The question here is which of 13 zirconium vacancies has a defect formation energy of 3.653 eV, within 0.500 eV. I calculated the defect formation energy for one candidate at a time with SevenNet-0 in SevenNet. The outward shift of the neighbours of each candidate is known from earlier calculations and is listed in the following table.

```
candidate  crystal structure                                      defect  mean outward shift of neighbours (Å)
ZrAlB4                  Pmmm                Zr vacancy, cell of 23 atoms                                 -0.03
Zr2HfTiO8              P-42m                Zr vacancy, cell of 23 atoms                                  0.21
ZrN                NiAs type                Zr vacancy, cell of 35 atoms                                  0.12
ZrTi2N3                P-3m1                Zr vacancy, cell of 23 atoms                                  0.04
Zr3TiC4                Pm-3m                Zr vacancy, cell of 31 atoms                                  0.06
ZrTi3N4                Pm-3m                Zr vacancy, cell of 31 atoms                                 -0.02
Zr3Hf2N5                C2/m  Zr vacancy (site 1 of 2), cell of 29 atoms                                  0.09
Zr3HfNbN5                 Cm  Zr vacancy (site 3 of 3), cell of 29 atoms                                  0.10
Zr3HfO8                 Pmm2  Zr vacancy (site 1 of 2), cell of 23 atoms                                  0.34
ZrHf2CN2              I4/mmm                Zr vacancy, cell of 29 atoms                                  0.06
ZrTi3O8                   Cm                Zr vacancy, cell of 47 atoms                                  0.20
Zr3SiO8                 Cmmm  Zr vacancy (site 1 of 2), cell of 23 atoms                                  0.16
Zr3TiO8                I-42m  Zr vacancy (8-fold site), cell of 23 atoms                                  0.23
```

Among zirconium vacancies, a larger outward shift of the neighbours has mostly gone with a higher defect formation energy in earlier results. This guided the choice of candidates. I began with the Zr vacancy in Zr3TiO8, which gave 15.598 eV. With the result too high, a smaller outward shift of the neighbours was called for, and the Zr vacancy in ZrTi3N4 (-0.02 Å) came next, giving 3.576 eV. With this result inside the tolerance, this crystal is the one sought, found after two runs.